### Finding the share of Rh replaced by Pt that gives Ni2Rh3Ru (C2/m) a target density

At which share of Rh replaced by Pt does the density of Ni2Rh3Ru (C2/m) reach 16.22 g/cm³, within 0.30 g/cm³? We answer this with SevenNet-0 calculations in SevenNet. Keep in mind that runs are possible only at 0, 33.3, 66.7 and 100 %.

The starting run at 33.3 % comes out at 12.87 g/cm³. Since the result is too low and one run gives no direction, we add a run at 66.7 %. It gives 14.51 g/cm³.

The direction was right, the step too short. At 100 %, further on, the result is 16.09 g/cm³. That is within the tolerance, and the search ends here.